### Search among crystals that contain gallium for a given density

Task: among 14 crystals that contain gallium, find one with a density of 4.277 g/cm³ (tolerance 0.100 g/cm³). Method: PET-OMAD-S, in UPET, one candidate per run. Known in advance, the mean atomic mass of every candidate:

| candidate | structure | mean atomic mass (u) |
|---|---|---|
| AlGaIn2Sb4 | I-4 | 101.7 |
| Sc3Ga2InN6 | P3m1 | 39.4 |
| Ga2CdS4 | I-4 | 54.3 |
| Hf2AlGa | Cmmm | 113.4 |
| GaInCu2Se4 | I-4 | 78.4 |
| LiGa2Rh | Heusler | 62.3 |
| GaSb3N4 | P-43m | 61.4 |
| Ga4SbN3 | P-43m | 55.3 |
| Al3Ga2B3N8 | Pm | 22.8 |
| ScAlGa4N6 | P3m1 | 36.2 |
| La3Mg3Ga2Tl | P-6 | 92.6 |
| AlGaIn2P4 | P3m1 | 56.3 |
| Al3GaSbAs2P | Pm | 56.7 |
| Al2GaSb3 | Cm | 81.5 |

For crystals that contain gallium, earlier results indicate that mean atomic mass and density mostly rise together: a higher mean atomic mass usually means a higher density. The next candidate is picked on this basis. First, AlGaIn2Sb4. Result: 5.352 g/cm³. Since the last result is too high, the next candidate has a lower mean atomic mass: Al2GaSb3, at 81.5 u, giving 4.678 g/cm³. The last two results, joined by a straight line, place the target near a mean atomic mass of 69.5 u. LiGa2Rh, with 62.3 u, comes nearest and gives 7.727 g/cm³. Result for LiGa2Rh: further from the target, against expectation from mean atomic mass. The search continues nonetheless. Since the last result is too high, the next candidate has a lower mean atomic mass: Al3Ga2B3N8, at 22.8 u, giving 4.284 g/cm³. The result matches the target 4.277 g/cm³, so this is the crystal looked for. The search stops after four runs.